Finding the biaxial strain in the (010) plane that gives MnB (Cmcm) a target density

Calculations with PBEsol, done in the unnamed code, are used to find the biaxial strain in the (010) plane at which the density of MnB (Cmcm) comes to 6.671 g/cm³, within a tolerance of 0.020 g/cm³. For reference, the available settings are -1.6, -0.8, 0, +0.8 and +1.6 %, and no others.

At 0 %, the first calculation yields 6.781 g/cm³. The value so far is too high. Since stretching a crystal usually lowers its density, the next run moves to +0.8 %, which gives 6.705 g/cm³. Since the change was in the right direction but too small, we continue to +1.6 %, which yields 6.628 g/cm³. No setting meets the target of 6.671 g/cm³. The neighbouring settings +0.8 % and +1.6 % give results on either side of it, and both fall outside the tolerance. Of these, +0.8 % comes closest at 6.705 g/cm³. Interpolating linearly, the target would be reached at about +1.15 %.